**Selecting among crystals of space group R-3m by longitudinal speed of sound**

Goal: a longitudinal speed of sound of 10.50 km/s, within 0.20 km/s, among 11 crystals of space group R-3m. Candidates are run singly with PET-MAD-S 1.6 in UPET. For each candidate, the mean nearest-neighbour distance is available from earlier calculations. The values are as follows.

```
candidate  mean nearest-neighbour distance (Å)
Zr7C3N4                                   2.30
Hf5C2N3                                   2.27
KYF4                                      2.30
ZnPbSe2                                   2.79
In2CS                                     2.48
Ga2CS                                     2.28
ScAl2GaN4                                 2.08
Tl2CS                                     2.61
YHf2                                      3.15
TiSiN2                                    1.98
Ti3PtS8                                   2.41
```

For crystals of space group R-3m, earlier results link a larger mean nearest-neighbour distance to a lower longitudinal speed of sound in most cases. This trend guides which candidate comes next.

The search starts with Ga2CS: longitudinal speed of sound is 6.66 km/s. The value is too low. TiSiN2, whose mean nearest-neighbour distance is smaller at 1.98 Å, gives 10.38 km/s. The result lies within the tolerance, so the search stops at this crystal.